## Finding the biaxial strain in the (100) plane that gives MgZn3O4 (I-42m) a target strain normal to the plane

At which biaxial strain in the (100) plane does the strain normal to the plane of MgZn3O4 (I-42m) reach -2.59 %, within 0.50 %? We answer this with rigid-ion Morse calculations in LAMMPS. We can only run the calculation at the following settings: -3, -1.5, +1.5 and +3 %.

The starting run at -1.5 % comes out at 2.39 %. So far the result is too high. We know that a crystal that is stretched in a plane usually gets thinner across it, and this tells us which side to move to. The next setting is +1.5 %, and it gives -2.58 %. This matches the target of -2.59 % within the tolerance, so the search stops after two runs.